# Screening of crystals of space group P3m1 for a target volume per atom

From 12 crystals of space group P3m1, a crystal with a volume per atom of 17.720 Å³, within 0.700 Å³, was sought. Each candidate was calculated individually with PET-MAD-S 1.6 in UPET 0.3.1.

The table below lists the mean atomic mass, known in advance for each candidate.

```
candidate  mean atomic mass (u)
MgPbSe2                      97
Au2ICl                      139
B3SbAsP                      43
YAl3In2N6                    40
CdPb2SeS2                   112
AlSb2AsP2                    68
Cd6SeS5                      76
InBP2                        47
LiScSeS                      41
TaC                          96
MgPbTeSe                    110
Si5Sn3                       62
```

The choice was guided by earlier results for crystals of space group P3m1, in which a higher mean atomic mass mostly went with a larger volume per atom.

The search began with CdPb2SeS2, which gave 25.323 Å³. The next candidate, Cd6SeS5, was chosen for its lower mean atomic mass of 76 u, because the previous value was too high. It gave 25.898 Å³. The result of Cd6SeS5 did not follow the expected trend and moved away from the target. This indicated that the mean atomic mass did not account for everything, and the search proceeded. As the last result was too high, the search moved to a lower mean atomic mass and took B3SbAsP (43 u), giving 14.403 Å³. Fitting a straight line to the last two points gave a mean atomic mass of roughly 53 u for the target. The candidate nearest to this, InBP2 (47 u), gave 18.139 Å³. This value agreed with the target of 17.720 Å³ within the tolerance, and the crystal was taken as the one sought.